We look for the biaxial strain in the (0001) plane at which AlBN2 (R3m) has a mean nearest-neighbour distance of 1.658 Å. A deviation of up to 0.001 Å is accepted. Each run is a PBE calculation with CP2K 2026.2. Only the settings -1, -0.5, 0, +0.5 and +1 % are available for runs.

The search begins at 0 %, with a result of 1.652 Å. The search stands at a value that is too low. It is known that stretching a crystal usually moves its atoms apart. Following that, the next setting is +0.5 %. It gives 1.655 Å. Drawing a straight line through the last two results gives about +1.00 %. The next run is at +1 %, the nearest option. The result is 1.658 Å. The result falls within the tolerance. The search is done, with three runs in total.

The runs above are summed up in the next table. Rows follow the order of the runs.

| strain (%) | mean nearest-neighbour distance (Å) |
|---|---|
| 0 | 1.652 |
| 0.5 | 1.655 |
| 1 | 1.658 |